At which pressure does the lattice parameter c of Cs2TiBr3Cl3 (R3m) reach 16.83 Å, within 0.06 Å? We answer this with PET-OMAD-S calculations in UPET 0.3.1. We can only run the calculations at 0, 1.5, 3 and 4.5 GPa.

We start at 1.5 GPa. The result is 17.42 Å. So far the result is too high. We know that pressure usually shortens the lattice parameters. This points to 3 GPa, which gives 17.07 Å. A straight line through the last two runs reaches the target near 4.0 GPa. The closest available setting is 4.5 GPa, which gives 16.82 Å. The result meets the tolerance. We stop here.

The following table gives every run in sequence.

| pressure (GPa) | c (Å) |
|---|---|
| 1.5 | 17.42 |
| 3 | 17.07 |
| 4.5 | 16.82 |